# Worked example: the biaxial strain in the (0001) plane at which MnNiGe (P6_3/mmc) reaches a given maximum atomic spin moment

We wish to know the biaxial strain in the (0001) plane at which the maximum atomic spin moment of MnNiGe (P6_3/mmc) comes to 2.558 μB, give or take 0.008 μB. Calculations with LDA, carried out in GPAW 26.7.0, will settle the question. Before these calculations were made, each structure was relaxed using PBE. Only the settings -3, -2, -1 and 0 % can be computed. Intermediate values are not available.

We begin at −2 % and obtain 2.432 μB. Since the result is too low and its trend is not yet known, a second calculation is carried out at −1 %, giving 2.484 μB. From a linear estimate, about +0.4 % should hit the target. The closest available setting is 0 %, and its result is 2.557 μB. The value is now close enough to 2.558 μB, and no further runs are needed.